To find which of 12 lanthanum-doped crystals reaches a change in volume per atom of -2.5 % within 0.2 %, candidates are calculated in turn with PBEsol in GPAW 26.7.0.

The distance to the site's neighbours of each candidate is already known from earlier calculations and is listed in the table below.

```
candidate   crystal structure                      defect  mean distance to neighbours (Å)
Cs2NaScCl6              Fm-3m  La-doped, cell of 40 atoms                             2.71
YScGaAu                 P-43m  La-doped, cell of 32 atoms                             3.11
BaF2                 fluorite  La-doped, cell of 24 atoms                             2.43
BaAuAs               P6_3/mmc  La-doped, cell of 24 atoms                             3.37
Y                         hcp  La-doped, cell of 36 atoms                             3.56
BaFe2As2               I4/mmm  La-doped, cell of 25 atoms                             3.60
BaMn2As2               I4/mmm  La-doped, cell of 25 atoms                             3.64
Ba3Sc2S6               I4/mmm  La-doped, cell of 33 atoms                             3.39
BaNi2P4                I4/mmm  La-doped, cell of 28 atoms                             3.47
YGa3               Cu3Au type  La-doped, cell of 32 atoms                             3.04
SrGaGeH                  P3m1  La-doped, cell of 36 atoms                             2.40
SrB4S7                 Pmn2_1  La-doped, cell of 48 atoms                             3.19
```

The search is guided by a trend seen in earlier results for lanthanum-doped crystals, where a larger distance to the site's neighbours mostly comes with a smaller change in volume per atom. Starting with La-doped YGa3, we obtain 1.7 %. The value is above the target. The next candidate therefore has a larger distance to the site's neighbours: La-doped BaMn2As2, at 3.64 Å, gives -2.9 %. Joining the last two results with a straight line points to a distance to the site's neighbours of about 3.59 Å. Among those still untried, La-doped BaFe2As2 (3.60 Å) is nearest, and its result is -2.4 %. The result falls within the tolerance, so this crystal is the one sought, found after three runs.